Candidates for a given formation energy among crystals that contain tungsten

The question addressed is which of 12 crystals that contain tungsten has a formation energy of -0.80 eV/atom, within 0.10 eV/atom. The formation energy is calculated one candidate at a time with r2SCAN in VASP.

Below, the candidates are listed together with their mean nearest-neighbour distance, known from earlier calculations.

| candidate | structure | mean nearest-neighbour distance (Å) |
|---|---|---|
| Sr2CdWO6 | Imm2 | 2.1117 |
| W2Mo2Si5Ge3 | Amm2 | 2.6047 |
| NbVW2Si5 | Cm | 2.6213 |
| WGeO4 | P4/mmm | 2.0995 |
| WAs2 | Pa-3 | 2.5676 |
| Ta3WN4 | P-6m2 | 2.2151 |
| NbW2Si4Ge2 | C2/m | 2.6253 |
| Pd7W | Fm-3m | 2.7638 |
| CaWSe4 | I4_1/a | 2.4495 |
| Hf2WMoO10 | Cm | 1.8834 |
| Ag4WMoO8 | F-43m | 1.9822 |
| Co2Cu3IrWMo | Pm | 2.4868 |

The selection is guided by a trend seen in earlier results for crystals that contain tungsten: where the mean nearest-neighbour distance is larger, the formation energy is mostly higher as well. A first calculation was made for NbVW2Si5, giving -0.24 eV/atom. The last result lies above the target, which points to a crystal with a smaller mean nearest-neighbour distance. Co2Cu3IrWMo, at 2.4868 Å, produces 0.21 eV/atom. The result for Co2Cu3IrWMo moved away from the target, against the rule of thumb, so the mean nearest-neighbour distance is evidently not all that counts. The search was continued. Since the result was too high, Ta3WN4 was chosen next for its smaller mean nearest-neighbour distance of 2.2151 Å. A value of -1.06 eV/atom was obtained. The value is too low. The search moves to a larger mean nearest-neighbour distance. For CaWSe4, with 2.4495 Å, the result is -0.83 eV/atom. With this result, the crystal sought is identified, and the search is stopped.